Finding the strain along [001] under uniaxial stress that gives BaTiO3 (P4mm) a set volume per atom

PBEsol calculations in GPAW are used to find the strain along [001] under uniaxial stress at which BaTiO3 (P4mm) has a volume per atom of 12.71 Å³, to within 0.01 Å³. The available settings are -3, -2, -1 and 0 %, and no runs can be made at other values.

At 0 % the calculation gives 12.75 Å³.

The last result is too high, and stretching a crystal usually gives it more volume. The next run therefore uses -1 % and gives 12.69 Å³. The search ends without a match. -1 % and 0 % are neighbours among the available settings, and their results bracket 12.71 Å³ without either falling within the tolerance. Closest is -1 %, with 12.69 Å³. Linear interpolation puts the target at about -0.7 %.